Among 11 point defects in crystals that contain copper, the one with a change in volume per atom of 2.18 %, within 0.20 %, is sought. Candidates are calculated one after another with HSEsol, using the unnamed code.

The distance to the site's neighbours of each candidate, known from earlier calculations, is listed in the following table.

| candidate | crystal structure | defect | mean distance to neighbours (Å) |
|---|---|---|---|
| Cu2AuPd6Sn3 | Pmmm | 25% Ga | 2.798 |
| Cu3Pd | Cu3Au type | 8.33% Au | 2.656 |
| InCuTe2 | I-42d | Ag-doped, cell of 32 atoms | 2.729 |
| BaCu6As2 | P4/mmm | P-doped, cell of 36 atoms | 2.327 |
| Cu3AsSe4 | I-42m | 6.67% Cd | 2.625 |
| CuBC4N4 | P-43m | Al-doped, cell of 40 atoms | 1.826 |
| Cu2GeS3 | Imm2 | Cd-doped, cell of 30 atoms | 2.492 |
| GaCuO2 | Pna2_1 | 25% Al | 1.758 |
| GaCuSe2 | I-42d | O-doped, cell of 40 atoms | 2.281 |
| InCuSe2 | I-42d | W-doped, cell of 40 atoms | 2.427 |
| Cu3Ge | P6_3/mmc | Ag-doped, cell of 24 atoms | 2.664 |

The choice was guided by a trend found in earlier results for point defects in crystals that contain copper: where the distance to the site's neighbours is larger, the change in volume per atom is mostly larger as well. Starting with Cu3Pd with 8.33% Au, the calculated value is 2.94 %. The value exceeds the target. The next candidate therefore has a smaller distance to the site's neighbours: W-doped InCuSe2, at 2.427 Å, which gives -1.00 %. A straight line through the last two results puts the target at a distance to the site's neighbours of about 2.612 Å. Of the remaining candidates, Cu3AsSe4 with 6.67% Cd comes nearest, with 2.625 Å, and gives 2.15 %. Its value lies within the tolerance, and it is thus the crystal sought.